Target lattice parameter a for Li2O (antifluorite): search over share of Li replaced by Cd

The share of Li replaced by Cd is sought at which Li2O (antifluorite) has a lattice parameter a of 4.752 Å, to within 0.009 Å. The lattice parameter a is calculated with r2SCAN using the unnamed code. Calculations are available only at the following settings: 0, 2.5, 3.85 and 6.25 %.

At 0 %, the first run yields 4.573 Å. The first run used the extreme setting at one end of the available range, and its value was already too low. Only settings on one side of it could therefore raise the value, and the next run used 3.85 %, which gave 4.704 Å. A linear estimate based on the last two runs points to about 5.3 %, and the nearest available setting, 6.25 %, yields 4.757 Å. This meets the target within the tolerance. In total, three runs were needed.